This search determines which of 13 crystals of space group P3m1 reaches a mean nearest-neighbour distance of 2.173 Å within 0.030 Å. The mean nearest-neighbour distance is obtained with r2SCAN in VASP, for one candidate per run. Known values of mean atomic mass for all candidates:

<table>
<tr><th>candidate</th><th>mean atomic mass (u)</th></tr>
<tr><td>GaAlSb2</td><td>85</td></tr>
<tr><td>Sc3Al3Ga2N8</td><td>29</td></tr>
<tr><td>Ti2Ta3Nb3C4</td><td>80</td></tr>
<tr><td>Ti2TaW3</td><td>138</td></tr>
<tr><td>InNiAu</td><td>123</td></tr>
<tr><td>Mg2HgPbSe4</td><td>97</td></tr>
<tr><td>Al3In3As2N4</td><td>53</td></tr>
<tr><td>MgCd2S3</td><td>58</td></tr>
<tr><td>SiC7</td><td>14</td></tr>
<tr><td>Zn3HgTe4</td><td>113</td></tr>
<tr><td>AlIn3Sb3N</td><td>94</td></tr>
<tr><td>Al5Ga3As8</td><td>59</td></tr>
<tr><td>Mo3Si5C8</td><td>33</td></tr>
</table>

The choice is guided by earlier results for crystals of space group P3m1: in these, the mean nearest-neighbour distance is mostly larger where the mean atomic mass is higher.

Candidate 1: InNiAu. Calculated mean nearest-neighbour distance: 2.588 Å.

Since the value exceeds the target, the search moves to a lower mean atomic mass. Ti2Ta3Nb3C4, at 80 u, gives 2.178 Å.

This crystal is the one sought, and the search ends.